To find out at which biaxial strain in the (0001) plane the mean nearest-neighbour distance of HfMoTe2S2 (P3m1) equals 2.606 Å within 0.001 Å, a series of rev-vdW-DF2 runs was made in VASP. We only have calculations at -1.6, -0.8, 0, +0.8 and +1.6 %, so those are the settings to choose from.

We start at 0 %, which gives 2.596 Å.

So far the result is too low. We know that stretching a crystal usually moves its atoms apart, so the search moves to +0.8 %. That run gives 2.601 Å.

Drawing a straight line through the last two results puts the target near +1.60 %. The nearest setting we can use is +1.6 %, with a result of 2.606 Å.

This lands within the tolerance around the target of 2.606 Å, so no further runs are needed.